### Searching films with (110) faces for a target ionisation energy

Which of these 16 films with (110) faces reaches an ionisation energy of 6.23 eV, to within 0.20 eV? To find out, we run PBE calculations in GPAW, one crystal after another. Each candidate's mean nearest-neighbour distance is known from previous calculations and is listed below.

| candidate | crystal structure | film | mean nearest-neighbour distance (Å) |
|---|---|---|---|
| Zn3Se2S(110) | – | 12 Å, S at the surface | 2.3900 |
| YPtBi(110) | half-Heusler | 11.9 Å | 2.8392 |
| HfSnO4(110) | I4_1md | 7.3 Å | 2.0210 |
| NaCl(110) | rock salt | 10.1 Å | 2.7659 |
| Ba2Te3(110) | I4_1md | 9.4 Å | 3.1678 |
| ZnS(110) | zinc blende | 3.9 Å | 2.2662 |
| BN(110) | zinc blende | 12.8 Å | 1.5374 |
| SiO2(110) | C222_1 | 4.4 Å | 1.6476 |
| BaS(110) | rock salt | 9.1 Å | 3.0429 |
| AlSb(110) | zinc blende | 8.8 Å | 2.6769 |
| GaSb(110) | zinc blende | 17.6 Å | 2.6799 |
| TlAs(110) | zinc blende | 13.5 Å | 2.7230 |
| CsTlI2(110) | – | 11 Å, Tl at the surface | 3.5573 |
| LiI(110) | rock salt | 6.4 Å | 2.9118 |
| Li3As(110) | Fm-3m | 19.5 Å | 2.6035 |
| Cd2As2O7(110) | C2/m | 11.1 Å | 1.8183 |

Earlier results for films with (110) faces show that those with a larger mean nearest-neighbour distance mostly have a lower ionisation energy. This guides which candidate to try next.

First up is GaSb(110). The calculation gives an ionisation energy of 4.49 eV.

Below target. Going to a smaller mean nearest-neighbour distance, we calculate Cd2As2O7(110) (1.8183 Å) and get 7.29 eV.

A straight line through the last two results puts the target at a mean nearest-neighbour distance of about 2.1445 Å. Of the candidates left, ZnS(110) comes nearest with 2.2662 Å, and it gives 6.14 eV.

Since the value is within the tolerance, this is the crystal the search was meant to find.